r2SCAN calculations with the unnamed code locate the pressure giving MgSe (rock salt) a volume per atom of 17.5 Å³ (tolerance 0.3 Å³). The accessible settings are restricted to -2, -1, 0, 0.9, 2.1, 4.5, 9, 15, 22.5 and 30 GPa.

At 4.5 GPa, the result is 19.3 Å³. The current value is too high, and pressure lowers the volume per atom. The search therefore moves to 22.5 GPa, with 16.5 Å³. From a straight line through the last two points, the target lies near 16.07 GPa. The run at 15 GPa, closest to it, yields 17.4 Å³. This is within tolerance, and the search ends.